The search covered 13 crystals of space group Cm, and the aim was a formation energy of −0.3469 eV/atom, within 0.0300 eV/atom. The formation energy was obtained for each candidate in turn with PBEsol in SIESTA. For each candidate, the volume per atom was available from previous calculations, as the table shows.

| candidate | volume per atom (Å³) |
|---|---|
| AlGa4As2P3 | 21.56 |
| PdWSi | 14.27 |
| Ge2SnSe3 | 24.45 |
| AlGaInSb3 | 30.98 |
| CaMg2Al2 | 24.04 |
| In4SbAs3 | 30.07 |
| Zn2CdHgTe4 | 31.59 |
| ScGa3O6 | 10.66 |
| AlGaAsP | 21.79 |
| TaNb5C5 | 12.00 |
| Sc2Ge2Te4Se | 26.91 |
| AlGaIn2SbAs3 | 27.27 |
| AlGaIn2AsN3 | 15.65 |

Previous results had indicated that, among crystals of space group Cm, a larger volume per atom usually meant a higher formation energy, and candidates were chosen with this in view. The first crystal calculated was TaNb5C5. Its formation energy came out at −0.7235 eV/atom. Too low a value led to AlGaIn2AsN3, whose volume per atom of 15.65 Å³ was larger. The calculation gave −0.3716 eV/atom. The crystal examined last was accordingly the one being looked for.